Target: a Young's modulus of 293.87 GPa, with a tolerance of 5.00 GPa, from a pool of 14 crystals that contain antimony. We calculate candidates one by one with PBEsol in VASP 6.6.1. For each candidate, the formation energy is already known from earlier calculations, as listed here.

```json
[
  {"candidate": "BaSb2O6 (P-31m)", "formation energy (eV/atom)": -2.0176},
  {"candidate": "GaHgSbS (R3m)", "formation energy (eV/atom)": -0.2097},
  {"candidate": "Al5SbAs2P2 (I-4m2)", "formation energy (eV/atom)": -0.3886},
  {"candidate": "LiSbSe2 (R-3m)", "formation energy (eV/atom)": -0.6475},
  {"candidate": "BaCd2Sb2 (P-3m1)", "formation energy (eV/atom)": -0.5284},
  {"candidate": "Al3Ga3SbAs3P2 (P31m)", "formation energy (eV/atom)": -0.3493},
  {"candidate": "Al4Sb3P (Pmm2)", "formation energy (eV/atom)": -0.1900},
  {"candidate": "In3SbAsP (P3m1)", "formation energy (eV/atom)": -0.1191},
  {"candidate": "In4SbAsP2 (P-42m)", "formation energy (eV/atom)": -0.1329},
  {"candidate": "NaSbO3 (R-3)", "formation energy (eV/atom)": -1.7282},
  {"candidate": "Al4Sb3As (P3m1)", "formation energy (eV/atom)": -0.1571},
  {"candidate": "Al5Sb3P2 (R3m)", "formation energy (eV/atom)": -0.2150},
  {"candidate": "ZrIrSb (half-Heusler)", "formation energy (eV/atom)": -0.9755},
  {"candidate": "K2NbSbO6 (Fm-3m)", "formation energy (eV/atom)": -2.1680}
]
```

The choice follows a trend seen for crystals that contain antimony. Earlier results show that a higher formation energy mostly comes with a lower Young's modulus.

1. Starting with Al3Ga3SbAs3P2, we get 102.27 GPa.
2. The result falls short, so we pick K2NbSbO6, whose formation energy is lower at -2.1680 eV/atom. We get 294.30 GPa.

That is close enough to 293.87 GPa. This crystal is the answer, and the search took two runs.